The task is to find, among 12 crystals of space group P3m1, a crystal with a transverse speed of sound of 0.7 km/s within 0.1 km/s. We use CHGNet 0.3.0 in the chgnet package and treat the candidates one by one. For each candidate, the volume per atom is already known from previous calculations. The table collects these values.

| candidate | volume per atom (Å³) |
|---|---|
| GaInAs2 | 26.64 |
| Si2Sn | 25.23 |
| FeCuSO | 15.20 |
| MgZn4CdO6 | 13.11 |
| CsYWMoO8 | 22.85 |
| Cd5CoO6 | 16.25 |
| ZrHfGeO6 | 10.60 |
| MgCuO2 | 11.87 |
| InAlSb2 | 33.16 |
| Si2Ge | 21.46 |
| MgZn2O3 | 12.37 |
| MgCd2O3 | 15.52 |

The choice of the next candidate follows a trend seen in earlier results for crystals of space group P3m1: a larger volume per atom mostly comes with a lower transverse speed of sound.

For Si2Sn, our first candidate, the calculation yields 2.1 km/s. This result is too high, so we turn to a crystal with a larger volume per atom: InAlSb2, whose volume per atom is 33.16 Å³. It gives 0.7 km/s. The result meets the target of 0.7 km/s, so this crystal is the one sought.